The film height of HfTiTe2Se2 (single layer) should come to 3.237 Å (tolerance 0.007 Å). The biaxial strain in its plane is varied, and each setting is calculated with PET-MAD-S 1.6 in UPET. Runs can be done only at -2, -1, 0, +1 and +2 %.

At 0 % the result is 3.313 Å.

With the value above target, the next run goes to +1 % to see the trend. It gives 3.277 Å.

The last two runs, joined by a straight line, put the target near +2.1 %. Next is +2 %, the nearest available, with 3.239 Å.

Target reached, and the search ends after three runs.

Below are the runs, in the order they were done.

| strain (%) | height (Å) |
|---|---|
| 0 | 3.313 |
| 1 | 3.277 |
| 2 | 3.239 |